Finding the pressure that gives Nb4P3C (Pmmm) the wanted lattice parameter b

The goal is to find the pressure at which the lattice parameter b for Nb4P3C (Pmmm) comes to 4.80 Å, within 0.01 Å. I ran PBEsol calculations in VASP 6.6.1 at several settings. Only 0, 5, 10, 15 and 20 GPa are available as settings for the runs, so intermediate values can't be checked directly.

Starting at 0 GPa, the result is 4.90 Å. The value so far is too high. Since pressure usually shortens the lattice parameters, the next setting to try is 10 GPa, which gave 4.83 Å. The linear estimate from the last two runs is about 14.3 GPa. I used the nearest available setting, 15 GPa, and got 4.80 Å. That sits within the tolerance of the target, so no further runs are needed. Total: three runs.

The table below gathers every run from the steps above, in chronological order.

```
pressure (GPa)  b (Å)
0                4.90
10               4.83
15               4.80
```